Using SevenNet-0 in SevenNet, we go through 13 crystals that contain scandium one by one, looking for an elastic constant C12 of 82.57 GPa within 4.00 GPa.

The table below lists the volume per atom for each candidate, taken from earlier calculations.

| candidate | structure | volume per atom (Å³) |
|---|---|---|
| ScAlGa2O6 | R3 | 10.160 |
| Sr2ScBiO6 | P4/mmm | 14.729 |
| Sc4CdPb | P-6m2 | 23.626 |
| Sc2GaInO6 | P-3m1 | 12.624 |
| Sc2Al2GeC2 | R3m | 16.292 |
| LuSc2AlO6 | P-6m2 | 12.132 |
| Sc3InN4 | P4/mmm | 11.820 |
| Sc3C2Br | P-3m1 | 15.673 |
| MgSc4ZnO8 | F-43m | 12.262 |
| ScRuBi2O6 | R3 | 13.370 |
| ScGaO3 | cubic perovskite | 13.626 |
| ScAlO3 | R32 | 10.304 |
| Y2ScAlO6 | P-6m2 | 13.003 |

Earlier results for crystals that contain scandium show that those with a larger volume per atom mostly have a lower elastic constant C12, which helps choose where to look next.

1. Our first calculation is for Y2ScAlO6 and gives 125.97 GPa.
2. Being too high, this points towards a larger volume per atom. The candidate Sc2Al2GeC2, with a volume per atom of 16.292 Å³, gives 110.61 GPa.
3. The linear estimate from the last two results is a volume per atom of about 22.296 Å³. We take Sc4CdPb, at 23.626 Å³ the nearest one left, and get 68.74 GPa.

The search stops here without a match. Going by the results so far and the rule that guided the search, the crystal we are after should have a volume per atom between 16.292 Å³ and 23.626 Å³, but none of the candidates not yet tried falls in that range. The closest result came from Sc4CdPb, at 68.74 GPa. This took three runs in total.